A crystal with a chosen bulk modulus among crystals that contain hafnium

The task is to find which of 10 crystals that contain hafnium has a bulk modulus of 117.3 GPa, within 6.0 GPa. The bulk modulus is calculated for one candidate at a time, with PET-OMAD-S in UPET. Earlier calculations give the formation energy of each candidate. The table lists them.

```
candidate      structure  formation energy (eV/atom)
Zr2Hf2CN3           Cmmm                     -1.7630
ZrHf2CN2            C2/m                     -1.6967
Hf4ZnAl4Ga2Ag        P-1                     -0.4207
HfNb2MoAs4          Pmm2                     -0.6971
ZrHf3N4            P-6m2                     -1.9174
HfWN2                 Cm                     -0.9831
Sr2ZrHfN4           C2/m                     -1.5230
CaHfPt2             Amm2                     -0.8699
Zr2Hf2Si4SeS3       I4mm                     -1.2557
ZrHf5N6             C2/m                     -1.9478
```

Earlier results for crystals that contain hafnium show a trend. Those with a higher formation energy mostly have a lower bulk modulus. This guides the choice. The rule applies only to crystals that contain hafnium. A first calculation for HfWN2 gives 288.6 GPa. That is too high. The next candidate has a higher formation energy. It is Hf4ZnAl4Ga2Ag, with a formation energy of -0.4207 eV/atom. It gives 117.3 GPa. It matches the target of 117.3 GPa. The search stops after two runs.